This section describes how I searched 8 crystals that contain lanthanum for a maximum zone-centre phonon frequency without LO shift of 212.85 cm⁻¹ (within 20.00 cm⁻¹), computing the maximum zone-centre phonon frequency without LO shift for each candidate in turn with MACE-MPA-0 in MACE.

Earlier calculations provide the bulk modulus for each candidate, as listed in the following table.

| candidate | bulk modulus (GPa) |
|---|---|
| La3AlN (Pm-3m) | 64.4 |
| La3Al2FeO9 (P4/mmm) | 186.5 |
| LaLu2YO6 (P-3m1) | 139.0 |
| LaCd2Ge2 (P-3m1) | 56.2 |
| LaScIn2O6 (P-6m2) | 122.3 |
| LaGdSeO2 (P3m1) | 100.0 |
| RbLaSn2O6 (P4/mmm) | 141.4 |
| RbLaGe2O6 (P4/mmm) | 160.9 |

To choose among the candidates, I relied on earlier results for crystals that contain lanthanum: in these, the maximum zone-centre phonon frequency without LO shift is mostly higher where the bulk modulus is higher.

Starting with LaLu2YO6, I obtain 590.73 cm⁻¹.

To bring the result down, I turned to LaCd2Ge2, which has a lower bulk modulus of 56.2 GPa. Its result is 134.23 cm⁻¹.

From a linear estimate based on the last two results, the target corresponds to a bulk modulus near 70.5 GPa. The closest remaining candidate is La3AlN, with 64.4 GPa. Its result is 206.51 cm⁻¹.

That is within the tolerance of the target, and I stopped the search at this crystal.